**Which value of the biaxial strain in the (0001) plane gives WSeS (P-6m2) the required effective hole mass**

In this exercise we ask at which biaxial strain in the (0001) plane the effective hole mass of WSeS (P-6m2) reaches 0.719 mₑ, within 0.020 mₑ. We answer it with PBE+D3(BJ) calculations in VASP. Only the settings -2.4, -1.2, 0, +1.2 and +2.4 % are open to us, so we work with these.

We start at 0 %. The result is 0.790 mₑ. Too high so far. To see which way the value moves, we make a second run at +1.2 %, which gives 0.723 mₑ. We are within the tolerance now, and the search stops.